Among 11 crystals of space group I4/mmm that contain sulfur, I wanted to find one with a volume per atom of 18.1 Å³, allowing 0.4 Å³. Rather than calculating all of them, I computed the volume per atom with r2SCAN+rVV10 in the unnamed code for one candidate after another. The table below gives the mean atomic mass of every candidate, which was known before the search began.

```
candidate   mean atomic mass (u)
Hg3TeS2                    132.2
Pb3TeS2                    135.6
Sn2CS2                      62.7
Cd3TeS2                     88.2
Sn3TeS2                     91.3
Hf2CS2                      86.6
SnPb4S5                    110.8
Ge3TeS2                     68.3
Cd2Sn2PbS5                  83.0
Ti2CS2                      34.4
Sn3SeS2                     83.2
```

For crystals of space group I4/mmm that contain sulfur, previous results indicate that the volume per atom is mostly larger when the mean atomic mass is higher. This tells me which candidate to take next.

The search starts with Pb3TeS2. Its volume per atom is 29.1 Å³. The result is above the target. Moving to a lower mean atomic mass, I took Ti2CS2, at 34.4 u, which gives 17.7 Å³. This is the crystal I was looking for, so the search ends here, after two runs.